Which of 12 crystals of three elements has a maximum zone-centre phonon frequency without LO shift of 232 cm⁻¹, within 20 cm⁻¹? To answer this, the maximum zone-centre phonon frequency without LO shift is calculated for one candidate at a time with PET-OMat-S in UPET.

The table below gives the mean nearest-neighbour distance of each candidate, taken from earlier calculations.

| candidate | structure | mean nearest-neighbour distance (Å) |
|---|---|---|
| Mn2Co3Pt3 | Pmm2 | 2.53 |
| ZrCoBi | half-Heusler | 2.70 |
| Al4CuIr | P4/mmm | 2.56 |
| YNbC2 | R-3m | 2.33 |
| FeAuB8 | C2/m | 1.77 |
| Ta3Si5Ge | C2 | 2.59 |
| Au3PdSn | P3m1 | 2.76 |
| Zn3Te2Se | P3m1 | 2.58 |
| Ni2CuSn | P-6m2 | 2.43 |
| AgAuPb6 | R-3m | 3.22 |
| ScZnCu | Cmcm | 2.63 |
| Au3Pd3Sn2 | R3m | 2.82 |

Previous work on crystals of three elements shows that a larger mean nearest-neighbour distance usually goes with a lower maximum zone-centre phonon frequency without LO shift. Within crystals of three elements, this serves as a guide when choosing which candidate to calculate.

For Ni2CuSn, the first candidate, the maximum zone-centre phonon frequency without LO shift comes out at 278 cm⁻¹.

Too high, so the search moves to a larger mean nearest-neighbour distance. Mn2Co3Pt3, at 2.53 Å, yields 248 cm⁻¹.

The search therefore ends here, after two runs, with this crystal as the answer.